Using VASP with r2SCAN, surface energy is calculated candidate by candidate to find which of 12 films that contain strontium reaches 0.74 J/m² within 0.03 J/m².

The table below lists the mean nearest-neighbour distance of each candidate, known from earlier calculations.

```
candidate	crystal structure	film	mean nearest-neighbour distance (Å)
SrHf5(110)	P2/m	11.1 Å	2.957
SrHfSb2(11-20)	R-3m	4.2 Å	2.925
SrCa3(111)	Cu3Au type	9.7 Å	3.964
Sr2ZrTiO6(100)	I4/m	8.4 Å	2.050
SrCaTi2O6(100)	I-42m	10.8 Å	1.984
Sr2SeS(110)	P4/mmm	6.2 Å	3.005
SrPtGe3(100)	I4mm	6.7 Å	2.637
SrPd2As2(100)	I4/mmm	8.7 Å	2.612
SrZn2N2(11-20)	P-3m1	7.1 Å	2.136
Sr2MgWO6(100)	I4/m	8.3 Å	1.987
SrCaPCl(110)	P4/mmm	15.2 Å	2.879
SrScSi4(100)	I-4m2	4.2 Å	2.532
```

Within films that contain strontium, previous results link a larger mean nearest-neighbour distance mostly to a lower surface energy. The next candidate is chosen with this in mind. The calculation for SrCaTi2O6(100) comes first and returns 1.13 J/m². Next is SrPd2As2(100), whose mean nearest-neighbour distance of 2.612 Å is larger. Its result is 0.83 J/m². Linear estimation from the latest pair suggests a mean nearest-neighbour distance near 2.800 Å, so SrCaPCl(110) (2.879 Å) is next, yielding 0.34 J/m². From a straight line through the two latest points, the target lies near a mean nearest-neighbour distance of 2.661 Å. We calculate SrPtGe3(100), at 2.637 Å, and obtain 0.81 J/m². Combining the completed calculations with the search criterion places the mean nearest-neighbour distance of the sought crystal between 2.637 Å and 2.879 Å. None of the untested candidates lies within this window. Among the crystals computed so far, SrPtGe3(100) came closest, with 0.81 J/m².